Among 10 crystals of space group I4/mcm, which one has a minimum direct gap of 4.61 eV? The tolerance is 0.10 eV. Candidates are calculated one after another with HSEsol in VASP 6.6.1. Before these calculations, all structures had been relaxed with PBE. The following table gives the mean atomic mass of all candidates. These values were available before the search.

```
candidate  mean atomic mass (u)
Ba4NaSb3O                   106
KBa4Sb3O                    108
LaAlO3                       43
Ba3HfO5                      74
LaLuO3                       72
LaScO3                       46
RbBa4Sb3O                   113
SrSnO3                       51
MgPbSe2                      97
Ba3TiO5                      60
```

The choice of candidates follows a trend seen in earlier results for crystals of space group I4/mcm. In these, a higher mean atomic mass usually comes with a smaller minimum direct gap. The calculation for KBa4Sb3O comes first. It yields 1.65 eV. The value is below the target. The next candidate needs a lower mean atomic mass. Ba3TiO5 has 60 u and gives 4.08 eV. The target is estimated at a mean atomic mass of about 50 u by a straight line through the last two points, and SrSnO3, with 51 u, is the closest remaining choice. It gives 2.99 eV. Contrary to expectation, SrSnO3 moved the result away from the target. The mean atomic mass is only a rough guide. With the result too low, we chose LaAlO3, whose mean atomic mass of 43 u was lower. Its calculation gave 4.99 eV. A straight line through the last two results puts the target at a mean atomic mass of about 45 u. Of the crystals left, LaScO3 comes nearest with 46 u, and it gives 4.64 eV. This crystal fulfils the target of 4.61 eV. The search is complete.